## Finding the strain along [010] under uniaxial stress that gives BaSrHf2O6 (P4/mmm) a chosen volume per atom

Target: a volume per atom of 14.338 Å³ for BaSrHf2O6 (P4/mmm), within 0.010 Å³, reached by adjusting the strain along [010] under uniaxial stress. Method: r2SCAN, in the unnamed plane-wave code. Within this protocol, a run can be made at each of -2, -1, 0, +1 and +2 %, and at no setting outside this list.

The first run, at 0 %, gives 14.267 Å³. The value so far is too low. Since stretching a crystal usually gives it more volume, the next run moves to +2 %, which gives 14.410 Å³. Assuming a straight-line dependence through the last two runs, the target would be met at about +1.0 %. At +1 %, the nearest available setting, the result is 14.338 Å³. This value satisfies the tolerance, so the protocol stops at this point.

The table below lists all runs described above, in the order in which they were carried out.

```
strain (%)  volume per atom (Å³)
0                         14.267
2                         14.410
1                         14.338
```